## Finding the biaxial strain in its plane that gives WMoO6 (single layer) a chosen mean nearest-neighbour distance

For WMoO6 (single layer), I searched for the biaxial strain in its plane that gives a mean nearest-neighbour distance of 1.7849 Å within 0.0005 Å, using calculations with PBE in CP2K. Runs were possible only at 0, +1.5, +3 and +4.5 %, so I had to choose from these values.

I began with a run at +4.5 %, which gave 1.7887 Å. The value so far was too high. Since stretching a crystal usually moves its atoms apart, I moved to +1.5 %, which gave 1.7819 Å. A linear estimate from the last two runs put the target at about +2.8 %. I could not use that value exactly, so I ran +3 % instead and obtained 1.7851 Å. So the answer is +3 %, where the value is 1.7851 Å. This took three runs.

All of the runs from this section are summarised below in the order they were made.

```json
[
  {"strain (%)": 4.5, "mean nearest-neighbour distance (Å)": 1.7887},
  {"strain (%)": 1.5, "mean nearest-neighbour distance (Å)": 1.7819},
  {"strain (%)": 3, "mean nearest-neighbour distance (Å)": 1.7851}
]
```